Among 9 crystals that contain nickel, we search for a maximum atomic spin moment of 3.6 μB, with a tolerance of 0.1 μB. The maximum atomic spin moment is calculated for one candidate after another, with LDA in SIESTA 5.4.2. The crystal structures were relaxed with PBE before these calculations.

Below is the density of states near the Fermi level of each candidate. These numbers are from earlier calculations.

```
candidate,structure,DOS within 0.2 eV of the Fermi level (states/eV per atom)
MnCo2Ni,Pmm2,1.627
Ni2PdPt,Pmmm,1.698
TiAl2Ni,I4/mmm,1.099
Mn3CoNi4,Cmmm,1.132
NiPd,R-3m,1.756
MnNi2Sn,Heusler,0.669
MnFeNi2,P4/mmm,0.959
Fe2CoNi3Pd2,Pmm2,0.794
FeCoNi,P3m1,1.295
```

Earlier results for crystals that contain nickel show a trend. Those with a higher density of states near the Fermi level mostly have a smaller maximum atomic spin moment. I used this to choose the next candidate.

The first candidate is MnFeNi2. Its maximum atomic spin moment comes out as 3.2 μB. This is too low. So we pick a crystal with a lower density of states near the Fermi level: Fe2CoNi3Pd2, with 0.794 states/eV per atom. It gives 3.1 μB. With Fe2CoNi3Pd2, we got further from the target. This does not fit the rule of thumb. The density of states near the Fermi level is only part of the story. The search continues. Since the result is too low, we look for a lower density of states near the Fermi level. MnNi2Sn has 0.669 states/eV per atom. Its result is 3.6 μB. This is within the tolerance of the target. So this is the crystal we were looking for.